Target: an in-plane stress of −2.089 GPa (tolerance 0.200 GPa) for Zn2HgSn3P6 (P-4m2), adjusted through the biaxial strain in the (110) plane. Method: PW91, SIESTA. Calculations are available only at -2, -1, +1 and +2 %.

The first run, at −1 %, gives −0.952 GPa.

Because more stretching needs more tensile stress and the present value is too high, setting −2 % was taken next. It gave −1.959 GPa. With this result inside the tolerance, the search is complete. It required two runs.